Dependence of the mean nearest-neighbour distance of GeO2 (rutile) on strain along [001] under uniaxial stress

For GeO2 (rutile), we seek the strain along [001] under uniaxial stress giving a mean nearest-neighbour distance of 1.8860 Å, with a tolerance of 0.0020 Å, from rigid-ion Morse calculations carried out in LAMMPS 22 Jul 2025. Calculations are available only at -3, -2, -1 and 0 %.

We begin at -3 %, which gives 1.8647 Å. The value so far is too low. Since stretching a crystal usually moves its atoms apart, the next run used -1 %, which gave 1.8854 Å. This value falls within the tolerance, and no further runs are needed.